# Dependence of the lattice parameter a of Cu2HgSiS4 (I-42m) on share of S replaced by Se

The aim was to find the share of S replaced by Se that brings the lattice parameter a of Cu2HgSiS4 (I-42m) to 5.6874 Å, within 0.0100 Å. The calculations used r2SCAN in the unnamed code. Runs can be performed at 0, 25, 50, 75 and 100 %, and at no other setting.

The first run, at 100 %, gave 5.7543 Å.

Starting at the limit of the range, the first run gave too high a value. The remaining settings all lie on one side of it. Of these, 75 % comes next. Its run gives 5.6833 Å. This lies within the tolerance of the target value. No further runs are needed.